# Which of the crystals of space group Pm has the desired density?

Among 17 crystals of space group Pm, I looked for one with a density of 8.04 g/cm³ (within 0.30 g/cm³), calculating candidates one by one with PBE in VASP.

The mean atomic mass of each candidate is already known and is listed below.

```
candidate    mean atomic mass (u)
MgCdCo2O4                      40
GaInN2                         53
Ti2V2Si3Ge                     44
Al5GaAs2P4                     40
Ti2PdPtGe4                     86
MgZnCdHgSe4                    90
ZnBeCd2Se4                     77
VCoPt2Si4                      77
Ga2In2SbN3                     67
HfPt3Si4                      110
Mg4Zn4Te7Se                    83
Zn2CdCoO4                      46
Cu3Au3Sn2                     127
In4Sb2AsP                     101
NiPt7Si7Ge                    106
Ti3WSi3Ge                      61
Fe3NiAs4                       66
```

The choice of the next candidate is guided by earlier results for crystals of space group Pm, in which a higher mean atomic mass mostly coincided with a higher density.

The calculation for MgCdCo2O4, the first candidate, gives 5.03 g/cm³.

Since the result is below the target, I chose a crystal with a higher mean atomic mass, namely Fe3NiAs4 (66 u), which gave 8.07 g/cm³.

That matches the target of 8.04 g/cm³, so this crystal is the one looked for.